**Al2Cu (I4/mcm): adjusting the pressure to obtain a set volume per atom**

Using PBEsol in the unnamed code, we searched for the pressure at which the volume per atom of Al2Cu (I4/mcm) came to 13.84 Å³, within 0.04 Å³. The only settings at which runs could be carried out were 0, 2.5, 5 and 7.5 GPa.

A first run was made at 7.5 GPa. It gave 13.61 Å³. At this point the value was too low. From physics, pressure lowers the volume per atom. Following this, 2.5 GPa was run next and gave 14.14 Å³. A straight line through the last two runs reached the target at about 5.3 GPa. The nearest available setting was 5 GPa, which gave 13.86 Å³. This result was close enough to the target of 13.84 Å³, and the search was stopped after three runs.